# Which biaxial strain in the (0001) plane gives NbCrW2N4 (P3m1) the wanted density

The aim is to find the biaxial strain in the (0001) plane at which the density of NbCrW2N4 (P3m1) comes to 11.86 g/cm³, within 0.04 g/cm³, using PET-OMat-S calculations in UPET 0.3.1. Calculations can be carried out only at the following settings: -2, -1, 0, +1 and +2 %.

The first run, at 0 %, gives 11.70 g/cm³. At this stage the value is too low. Given that stretching a crystal usually lowers its density, −1 % is the setting to try next, and it gives 11.88 g/cm³.

This is within the tolerance of the target, and the search ends. Between the runs, interpolation puts the point of exactly 11.86 g/cm³ at about −0.89 %.